### Adjusting the maximum zone-centre phonon frequency without LO shift of AuPd2 (Immm) by shear strain between [100] and [010]

For AuPd2 (Immm), the task is to locate the shear strain between [100] and [010] that gives a maximum zone-centre phonon frequency without LO shift of 176.17 cm⁻¹, with a tolerance of 0.60 cm⁻¹. The runs are done with PET-MAD-S 1.6 in UPET. We cannot choose the setting freely, because runs are possible only at 0, +2.25, +4.5 and +6.75 %.

At 0 %, the starting point, the result is 170.40 cm⁻¹.

Since the first run, made at the end of the range, gave a value that was too low, every setting that could raise it lies on the same side. We take +2.25 % next and find 172.00 cm⁻¹.

Drawing a straight line through the last two results, we expect the target near +8.1 %. We run the closest available setting, +6.75 %, and obtain 183.10 cm⁻¹.

A straight line through the last two runs reaches the target at about +3.9 %. The nearest setting available is +4.5 %, which gives 176.44 cm⁻¹.

With this value inside the tolerance, the search is complete after four runs.